In this exercise we look among 12 crystals that contain indium for one with a formation energy of -2.80 eV/atom, within 0.08 eV/atom. The formation energy is calculated for one candidate at a time with PBEsol in Quantum ESPRESSO 7.5.

The table below lists the volume per atom of every candidate, taken from earlier calculations.

```
candidate    structure  volume per atom (Å³)
AlIn2Sb3          P3m1                  32.6
AlGaIn2AsP3       Amm2                  23.3
MgIn2GeO6       P4/mmm                  10.8
YAl2InO6           R32                  10.0
YSc2InN4          R-3m                  12.3
InCd            P4/nmm                  23.1
GaInBP3           Imm2                  18.4
InAuO             Cmme                  19.6
ScIn3O6          P-3m1                  13.0
Zn4InAs3        P4/mmm                  20.0
GaInAs2           P3m1                  25.4
InB3As4          P-43m                  17.0
```

Earlier results for crystals that contain indium show that those with a larger volume per atom mostly have a higher formation energy, and we use this to guide the choice of candidates.

As a first candidate we take YSc2InN4, which gives -1.44 eV/atom. Because the value is above the target, we look for a smaller volume per atom and take YAl2InO6 (10.0 Å³). Its result is -2.85 eV/atom. The search among the crystals is complete, since this one meets the target of -2.80 eV/atom.